**Tuning the band gap of BN (P6_3/mmc) by biaxial strain in the (0001) plane**

The question is which biaxial strain in the (0001) plane brings the band gap of BN (P6_3/mmc) to 3.54 eV, within 0.01 eV. It is answered with rVV10 in the unnamed plane-wave code. Values are available at -1, -0.5, 0, +0.5 and +1 %. Other settings have no entries.

We start at 0 %. This gives 3.58 eV. This is too high. One run does not show which way to go, so a second run is made at +1 %. It gives 3.50 eV. The last two runs give a linear estimate of about +0.50 %. The next run is at +0.5 %, the nearest available setting. It gives 3.54 eV. This is close enough to 3.54 eV. The search is complete.

Below is the full list of runs, in the order they were made.

| strain (%) | band gap (eV) |
|---|---|
| 0 | 3.58 |
| 1 | 3.50 |
| 0.5 | 3.54 |